The biaxial strain in the (001) plane at which the strain normal to the plane of In4N3Cl3 (Cm) comes to 0.6 %, within 0.1 %, is sought. Calculations were performed with PET-MAD-S 1.6+D3(BJ) in UPET. No settings other than -1, -0.5, +0.5 and +1 % were considered in the calculations.

At +1 %, the first run yields −1.2 %. The next run used +0.5 %, which gave −0.6 %. This setting was chosen on the side indicated by physics, since a crystal that is stretched in a plane usually gets thinner across it and the preceding value was too low.

The last two runs, joined by a straight line, place the target at about −0.50 %. At −0.5 %, the nearest setting available, 0.6 % is obtained. The target is met: −0.5 % gives 0.6 %, after three runs in total.

In the table below, the runs described above are given in chronological order.

```
strain (%)  normal strain (%)
1                        −1.2
0.5                      −0.6
−0.5                      0.6
```